At what thickness of a film with (010) faces does the band gap of SrN6 (Fddd) reach 3.833 eV, within 0.030 eV? Calculations with PBEsol in the unnamed code answer this. The choice of setting is limited to 5.7, 8.6, 11.5 and 14.4 Å.

A first calculation at 14.4 Å gives 3.337 eV.

The value from the first run is too low. That run used an extreme setting, so every remaining setting lies on one side. We try 11.5 Å next and get 3.407 eV.

The value is still short of the target, though moving the right way. The next run, at 5.7 Å, gives 3.839 eV.

This meets the target, 3.833 eV, within the tolerance. The search took three runs.

The following table gathers the runs above in the order made.

```
thickness (Å),band gap (eV)
14.4,3.337
11.5,3.407
5.7,3.839
```